Among 11 films with (0001) faces, one with an ionisation energy of 8.121 eV, within 0.100 eV, was sought. Candidates were calculated one after another with PBE+D3(BJ), using GPAW 26.7.0. The crystal structures had been relaxed with PBEsol before these calculations. Below, each candidate is listed with its band gap, taken from earlier calculations.

| candidate | crystal structure | film | band gap (eV) |
|---|---|---|---|
| Si2SeO3(0001) | – | 7 Å, Se at the surface | 2.403 |
| Se2C5O8(0001) | – | 8 Å, Se at the surface | 1.508 |
| GeO2(0001) | P3_121 | 9.5 Å | 3.749 |
| C5S2O8(0001) | – | 8 Å, S at the surface | 2.525 |
| CO2(0001) | – | 8 Å, O at the surface | 5.345 |
| SiO2(0001) | – | 7 Å, O at the surface | 3.701 |
| Si3N4(0001) | – | 7 Å, N at the surface | 1.951 |
| Si15P2N18(0001) | – | 7 Å, P at the surface | 1.508 |
| Al2O3(0001) | R-3c | 10.8 Å | 4.852 |
| Te(0001) | P3_221 | 11.9 Å | 0.191 |
| Si15Sb2N18(0001) | – | 7 Å, Sb at the surface | 1.531 |

For films with (0001) faces, earlier results indicated that the ionisation energy was mostly higher where the band gap was larger. This rule guided the search. The search began with Si2SeO3(0001), which gave 6.437 eV. Since the value fell short of the target, the next candidate was GeO2(0001), with a larger band gap of 3.749 eV. Its result was 8.054 eV. With this result the crystal sought was found, and no further candidates were calculated.